### Finding a crystal with a given transverse speed of sound among crystals that contain arsenic

Among 11 crystals that contain arsenic, we looked for one with a transverse speed of sound of 3.31 km/s, allowing 0.05 km/s, and evaluated the candidates one by one with PBE in VASP 6.6.1. From earlier calculations, the candidates have the following values of volume per atom.

\begin{tabular}{lr}
\hline
candidate & volume per atom (Å³) \\
\hline
TaNbAsP (P3m1) & 16.79 \\
Al5As3P2 (R3m) & 22.43 \\
Al2SbAs (R3m) & 26.82 \\
Ga3As2P (P3m1) & 22.77 \\
Al3Ga3Sb3AsP2 (P31m) & 25.59 \\
Al2Ga2SbAs2P (Cm) & 24.47 \\
Al2Ga3Sb2As3 (I-4m2) & 26.18 \\
Al6As3P2N (P31m) & 19.87 \\
InAs (wurtzite) & 29.65 \\
Al5SbAs3P (R3m) & 24.23 \\
Ba2Li2AsP (Pmm2) & 26.61 \\
\hline
\end{tabular}

The choice is guided by earlier results for crystals that contain arsenic, in which a larger volume per atom mostly came with a lower transverse speed of sound.

For InAs, the first candidate, the transverse speed of sound is 2.14 km/s. The value is below the target, and the next candidate therefore has a smaller volume per atom. For Al5As3P2, with 22.43 Å³, the result is 3.69 km/s. A straight line through the last two results puts the target at a volume per atom of about 24.20 Å³. Of the remaining candidates, Al5SbAs3P (24.23 Å³) comes nearest, and it gives 3.29 km/s. Al5SbAs3P gives 3.29 km/s, which meets the target of 3.31 km/s after three runs.